Biaxial strain in the (0001) plane needed for a chosen volume per atom in VAl (WC type)

We look for the biaxial strain in the (0001) plane at which VAl (WC type) has a volume per atom of 15.11 Å³. A deviation of up to 0.05 Å³ is accepted. Each run is a PBEsol calculation with Quantum ESPRESSO 7.5. Runs can be done at 0, +1.5, +3 and +4.5 % and nowhere else. Any answer has to come from one of these settings.

Run 1 is at 0 % and gives 14.11 Å³. The search stands at a value that is too low. It is known that stretching a crystal usually gives it more volume. Following that, the next setting is +1.5 %. It gives 14.44 Å³.

A linear estimate from the last two points puts the target near +4.5 %. We run +4.5 %, the closest setting. It gives 15.11 Å³. That is close enough to 15.11 Å³. We stop after three runs.